At which biaxial strain in the (0001) plane does the density of Se (P3_121) come to 4.86 g/cm³, within 0.01 g/cm³? I tried to answer this with r2SCAN+D3(BJ) calculations in GPAW. The settings available to me were limited to 0, +1, +2 and +3 %.

The first calculation, at 0 %, comes out at 4.93 g/cm³. So far the value was too high. It is well established that stretching a crystal usually lowers its density, so the next setting to try was +1 %, and it gave 4.85 g/cm³. This is within the tolerance, so the search is over. An interpolation between the runs suggests that exactly 4.86 g/cm³ is reached near +0.87 %.